We ask what biaxial strain in the (0001) plane brings the effective electron mass of CuScO2 (P6_3/mmc) to 1.024 mₑ, allowing a deviation of 0.005 mₑ. The answer is sought through calculations with PBEsol in Quantum ESPRESSO 7.5. Only the settings -3, -2, -1 and 0 % are open to calculation, which means that the value in question has to be located within this fixed set.

The first run, at 0 %, gives 0.986 mₑ. The search began at an end of the available settings, where the result proved too low. With every remaining option on the opposite side, the natural next step was -2 %, and it produced 1.061 mₑ.

Drawing a straight line through the last two points, one expects the target near -1.0 %. The run at -1 %, the nearest setting to this, yields 1.025 mₑ. With this value inside the tolerance, the search comes to an end.